**A target band gap among crystals of space group C2/m**

One at a time, 13 crystals of space group C2/m are calculated with PBEsol in the unnamed code until one shows a band gap of 0.88 eV, within 0.10 eV. Earlier calculations provide the formation energy for every candidate, as collected in the following table.

```
candidate    formation energy (eV/atom)
SrCaCd4P4                       −0.6041
Sr2MgB2S6                       −1.2383
Cu5Ir                            0.0666
NaLi2Rh3O6                      −1.2276
TaAg5                            0.1812
VReSi4                          −0.5440
Mg2ZnC3N6                       −0.4506
ZnAlIr4B4                       −0.3859
Cs3La2LuS6                      −1.8899
Pd3PtSi8                        −0.3628
In2Si2O7                        −2.3155
La2SeNF                         −2.4422
Ti2Co3Pt2Ir                     −0.5466
```

Earlier results for crystals of space group C2/m show that those with a higher formation energy mostly have a smaller band gap, which guides the choice among these candidates.

The first candidate is Ti2Co3Pt2Ir, and its band gap comes out as 0.00 eV.

Since the result is too low, the next candidate has a lower formation energy. This is NaLi2Rh3O6, at −1.2276 eV/atom, and it gives 1.28 eV.

That is too high, so a crystal with a higher formation energy comes next: SrCaCd4P4, whose formation energy is −0.6041 eV/atom. It gives 0.81 eV.

The crystal thus meets the target within the tolerance, and the search ended.